For In2SeS (R3m), the task is to tune the pressure until the density is 5.70 g/cm³ to within 0.04 g/cm³. The calculations were done with PBE+D3(BJ) in GPAW. We can only run at 0, 2, 4 and 6 GPa, which means the closest match among those is the best we can report.

At 0 GPa, the first calculation comes out at 5.14 g/cm³.
As the value is too low and pressure raises the density, the search shifts to 2 GPa. That run gave 5.44 g/cm³.
The linear estimate from the last two runs is about 3.7 GPa. I used the nearest available setting, 4 GPa, and got 5.67 g/cm³.
This one is inside the tolerance, which ends the search.